For Ge3SnSe2S2 (Pm), the aim is a density of 5.011 g/cm³ within 0.020 g/cm³, reached by varying the biaxial strain in the (001) plane. The runs use rev-vdW-DF2 in VASP. Runs can be carried out at -1.5, 0, +1.5 and +3 %, and at no other setting.

At −1.5 %, the initial run gives 5.130 g/cm³. Physical reasoning fixes the next step. The present value is too high, and stretching a crystal usually lowers its density, so the search continues with +1.5 %, giving 4.896 g/cm³. Following a straight line through the two latest results leads to about 0.0 %. The nearest setting, 0 %, produces 5.006 g/cm³. With the result inside the tolerance, the search is complete after three runs.